Which of 11 crystals of space group C2/c has a minimum direct gap of 2.336 eV, within 0.100 eV? To answer this, the candidates are calculated one at a time with mBJ in VASP 6.6.1. The structures used here come from an earlier relaxation with r2SCAN. The table below lists the mean atomic mass of each candidate. These values are already known.

| candidate | mean atomic mass (u) |
|---|---|
| YIn2N3 | 60.09 |
| YAl2N3 | 30.82 |
| YGa2N3 | 45.06 |
| AgSbS2 | 73.44 |
| Sc3InN4 | 38.21 |
| Al2SiO5 | 20.26 |
| LaBiO4 | 68.65 |
| Ag3AsS3 | 70.67 |
| YSc2N3 | 36.81 |
| YBiO4 | 60.31 |
| LuScSi2O7 | 35.28 |

Among crystals of space group C2/c, the mean atomic mass and the minimum direct gap mostly move in opposite directions. So a higher mean atomic mass points to a smaller minimum direct gap. This guides the next choice.

The search begins with Al2SiO5, which gives 7.685 eV. This lies above the target. A crystal with a higher mean atomic mass is tried next: AgSbS2, at 73.44 u. The result is 1.924 eV. By a linear estimate, the target needs a mean atomic mass of about 69.64 u. Among the remaining crystals, LaBiO4 is closest (68.65 u). It gives 2.289 eV. That matches the target. No further crystal needs to be checked.